I searched 14 crystals of four elements for one with a longitudinal speed of sound of 3.01 km/s, allowing 0.20 km/s either way. The longitudinal speed of sound of each candidate came from a separate PBEsol calculation in VASP 6.6.1.

Before starting, we already had the mean atomic mass for all candidates, given in the following table.

| candidate | mean atomic mass (u) |
|---|---|
| MgCd2HgTe4 (I-4) | 120.01 |
| Cd4HgSe4S (R3m) | 99.82 |
| VCu3Se3S (R3m) | 63.82 |
| AlGa2Sb2As (P3m1) | 80.81 |
| Hf2SiGeO8 (Cmm2) | 48.81 |
| Ba2ZrPdO6 (Fm-3m) | 56.83 |
| Hg4TeSe2S (P-42m) | 140.00 |
| ZnBeCdTe3 (P3m1) | 94.93 |
| Al3PtRhIr (P4mm) | 95.19 |
| TiNb2CN2 (Amm2) | 45.62 |
| Y4HfTi3O14 (R-3m) | 40.99 |
| Al2InSb2As (Cm) | 81.20 |
| Al2NiAgRu (I4mm) | 64.32 |
| MgPb3Te2Se2 (R3m) | 132.38 |

A helpful pattern from earlier work on crystals of four elements is that those with a higher mean atomic mass mostly have a lower longitudinal speed of sound. We can use that to decide which candidate to try.

The search begins with Al2InSb2As. Its longitudinal speed of sound is 4.42 km/s.

This is more than the target, which points toward a higher mean atomic mass. Cd4HgSe4S, with 99.82 u, gives 3.50 km/s.

A linear estimate from the last two runs gives a mean atomic mass of roughly 109.74 u. The nearest crystal still available is MgCd2HgTe4 (120.01 u), with a result of 3.14 km/s.

That is close enough to 3.01 km/s, so the search stops with this crystal.